The task is to find the pressure at which Ni2SiGe (P2_1/m) has a lattice parameter a of 5.180 Å, within 0.003 Å, using PET-MAD-S 1.6 calculations in UPET. Not every setting is open to calculation. Runs can be carried out at 0, 2, 4, 6 and 8 GPa only.

Starting at 0 GPa, the calculation gives 5.221 Å. It is well established that pressure usually shortens the lattice parameters. Given that the current value is too high, 4 GPa is the natural next choice, and it yields 5.195 Å. A linear estimate puts the target at about 6.3 GPa. With 6 GPa as the closest available setting, the calculation returns 5.181 Å. That meets the target within the tolerance, so no further runs are needed.

The table below lists every run described above, in the order in which it was made.

| pressure (GPa) | a (Å) |
|---|---|
| 0 | 5.221 |
| 4 | 5.195 |
| 6 | 5.181 |